Among 11 crystals of space group R3m, which has an elastic constant C11 of 86 GPa? We accept a deviation of 8 GPa. The elastic constant C11 comes from GFN1-xTB calculations in tblite, one candidate at a time. Earlier calculations give the mean nearest-neighbour distance of each candidate:

```
candidate   mean nearest-neighbour distance (Å)
Al3In4P7                                   2.47
GaIn4AsP4                                  2.53
Al4As3P                                    2.40
SiGe6Sn3                                   2.52
Al7AsP6                                    2.40
TiSi8SnC10                                 1.93
In4As3P                                    2.61
In4P3N                                     2.45
Si3Ge3SnC                                  2.21
Si3Sn                                      2.44
AlB3P2N2                                   1.82
```

Among crystals of space group R3m, those with a larger mean nearest-neighbour distance mostly have a lower elastic constant C11, according to earlier results. The search follows this.

First comes GaIn4AsP4, with a result of 100 GPa. Since the value is too high, the next candidate has a larger mean nearest-neighbour distance. That is In4As3P, with 2.61 Å. Its result is 81 GPa. This crystal fits. No further candidate is needed.